Matching a target minimum direct gap within a set of crystals of three elements

Among 13 crystals of three elements, we look for one with a minimum direct gap of 5.86 eV within 0.20 eV, calculating the minimum direct gap with HSE06@PBE in GPAW for one candidate at a time. For the structures, we rely on a prior relaxation with PBE.

The mean atomic mass of each candidate is already known and appears in the following table.

| candidate | structure | mean atomic mass (u) |
|---|---|---|
| Li2Si2O5 | Ccc2 | 16.67 |
| Al5InN6 | Cm | 27.81 |
| Si3Ge2O10 | C2 | 25.97 |
| Zn2SeS | Pmc2_1 | 60.45 |
| AlInP2 | P-4m2 | 50.94 |
| Li2ZrO3 | C2/c | 25.52 |
| HfSiO4 | I4_1/a | 45.10 |
| Al4GaP5 | I-4 | 33.25 |
| Hf3SnO8 | I-42m | 65.18 |
| Sn3Pb4Te7 | C2/m | 148.44 |
| NaBiO2 | R-3m | 65.99 |
| Al5InSb6 | P31m | 81.69 |
| Mg3Zn5O8 | Pm | 32.99 |

Earlier results establish a rule that holds for crystals of three elements: as the mean atomic mass rises, the minimum direct gap mostly falls. This rule steers the search.

1. The search starts at Sn3Pb4Te7, whose minimum direct gap is 0.65 eV.
2. The result is too low. A lower mean atomic mass points to Hf3SnO8, with 65.18 u, and the calculation gives 5.35 eV.
3. The last two results, joined by a straight line, point to a mean atomic mass of about 56.15 u. Among the candidates left, Zn2SeS with 60.45 u is nearest, and its result is 2.58 eV.
4. For Zn2SeS, the result departs from the target despite the rule of thumb. The mean atomic mass alone does not determine the outcome. To bring the result up, we take a crystal with a lower mean atomic mass, namely Li2Si2O5 at 16.67 u. Its result is 7.08 eV.
5. From a linear estimate through the last two results, the target lies at a mean atomic mass of about 28.54 u. The closest remaining crystal, Al5InN6 (27.81 u), gives 3.60 eV.
6. Drawing a straight line through the two latest results, we expect the target at a mean atomic mass of about 20.58 u. We take Li2ZrO3, at 25.52 u the closest left, and obtain 5.84 eV.

The value lies within the tolerance, so this is the crystal in question and no further candidates need checking.